Selecting among crystals that contain hafnium by their effective hole masses

This search targets an effective hole mass of 1.676 mₑ (within 0.100 mₑ) among 13 crystals that contain hafnium. I calculate candidates one by one with PBE in CP2K. The structures used here had been relaxed beforehand with r2SCAN, a different method. From earlier calculations, I have the following values of minimum direct gap for the candidates.

| candidate | minimum direct gap (eV) |
|---|---|
| Hf2SiGeO8 (Imm2) | 2.537 |
| ZrHfPb2O6 (Fm-3m) | 2.410 |
| Zr2Hf4SiGeO16 (P-4m2) | 3.941 |
| Sc2HfGeO7 (Cm) | 4.528 |
| Sr3HfTi2O9 (P4/mmm) | 2.188 |
| HfSiSe4 (I4_1/amd) | 0.798 |
| ZrHf2SnO8 (I-42m) | 4.048 |
| SrHfSnPbO6 (Pmmm) | 3.313 |
| ScHf2TaO8 (I-4) | 4.078 |
| NaLaHf2O6 (I-42m) | 4.119 |
| HfO2 (P2_1/c) | 4.247 |
| Hf2SnPbO6 (Amm2) | 2.495 |
| Zr3HfSe8 (Amm2) | 0.445 |

Among crystals that contain hafnium, a larger minimum direct gap has mostly gone with a larger effective hole mass in earlier results, and I rely on this to choose among the candidates.

The first candidate is Zr2Hf4SiGeO16, for which I obtain 3.217 mₑ. Too high. A crystal with a smaller minimum direct gap comes next, namely Sr3HfTi2O9 at 2.188 eV, which gives 1.242 mₑ. From a linear estimate based on the last two results, I expect the target near a minimum direct gap of 2.573 eV. The nearest remaining candidate is Hf2SiGeO8, at 2.537 eV, which yields 1.718 mₑ. This crystal is the one sought, as its value is close enough to 1.676 mₑ to meet the tolerance.